At which pressure does the density of Sn3Se2S (P-3m1) come to 5.86 g/cm³, within 0.03 g/cm³? Calculations with MACE-MPA-0 in MACE are used to answer this. Only the settings 0, 1.5, 3 and 4.5 GPa were available for the runs.

The search begins at 0 GPa, with a result of 5.64 g/cm³. The value so far is too low. Since pressure raises the density, the next setting is 1.5 GPa, which gives 5.80 g/cm³. Further along in the same direction, the run at 3 GPa gives 5.94 g/cm³. None of the settings meets the tolerance. The results for 1.5 GPa and 3 GPa, which are neighbours, lie on either side of 5.86 g/cm³. Closest is 1.5 GPa with 5.80 g/cm³, and linear interpolation between the two places the target near 2.1 GPa.